# Dependence of the band gap of W2Mo2SeS7 (single layer) on biaxial strain in its plane

The target is a band gap of 1.54 eV for W2Mo2SeS7 (single layer), to within 0.02 eV. The setting varied is biaxial strain in its plane, and each run uses PBEsol in VASP 6.6.1. The geometries used here come from an earlier relaxation with PBE. Of all possible settings, only 0, +0.5, +1 and +2 % are covered by calculations.

The search begins at +1 %, with a result of 1.48 eV. Since one run cannot show the direction, a second is made at +2 % after this low value. It returns 1.26 eV. On a straight line through the previous two results the target falls at about +0.73 %. Running at +0.5 %, the nearest setting, gives 1.59 eV. The search ends without a match. The target of 1.54 eV falls between the results for +0.5 % and +1 %, two neighbouring settings, and neither is within the tolerance. +0.5 % is closer, with 1.59 eV, and a straight line between the results meets the target at about +0.73 %.